## Searching among films with (11-20) faces for a chosen surface energy

To find which of 10 films with (11-20) faces reaches a surface energy of 1.123 J/m² within 0.040 J/m², candidates are calculated in turn with PET-OMAD-S+D3(BJ) in UPET. The mean nearest-neighbour distance of each candidate is already known from earlier calculations and is listed in the table below.

```
candidate         crystal structure   film  mean nearest-neighbour distance (Å)
AlGaPN(11-20)                  P3m1  6.9 Å                                 1.97
AlGa2As2P(11-20)               P3m1  5.9 Å                                 2.38
GaAlP2(11-20)                  P3m1  9.6 Å                                 2.32
Al2PN(11-20)                   P3m1  5.2 Å                                 1.96
GaAlN2(11-20)                  P3m1  4.8 Å                                 1.84
B3SbAs2(11-20)                 P3m1  7.0 Å                                 2.05
GaBPN(11-20)                    R3m  4.8 Å                                 1.68
Al5AsP4(11-20)                  R3m  3.9 Å                                 2.31
ZnCdTeSe(11-20)                P3m1  8.5 Å                                 2.51
AlIn2AsP2(11-20)               P3m1  4.1 Å                                 2.42
```

Previous work on films with (11-20) faces indicates that a larger mean nearest-neighbour distance usually accompanies a lower surface energy. This relation helps decide which candidate to try next. The first calculation, for AlGa2As2P(11-20), yields a surface energy of 1.052 J/m². The result lies below the target, so the next choice is GaAlP2(11-20), with a smaller mean nearest-neighbour distance of 2.32 Å. This gives 1.163 J/m². This crystal is therefore the one that was looked for, and the search ends here.